ScGa2In3N6 (C2/m): adjusting the strain along [001] under uniaxial stress to reach a set volume per atom

Problem: at which strain along [001] under uniaxial stress does the volume per atom of ScGa2In3N6 (C2/m) reach 11.48 Å³, within 0.01 Å³? We answer this with r2SCAN calculations in VASP 6.6.1. Calculations are available only at the following settings: 0, +1, +2 and +3 %.

To start, we try 0 %, which gives 11.42 Å³. The value so far is too low. Because stretching a crystal usually gives it more volume, the next setting should lie on the side this indicates, so we try +2 %. It gives 11.54 Å³. Fitting a straight line to the last two results puts the target at roughly +1.0 %. Running at +1 %, the nearest setting, gives 11.48 Å³. Here the result meets the target within the tolerance, and the search is complete after three runs.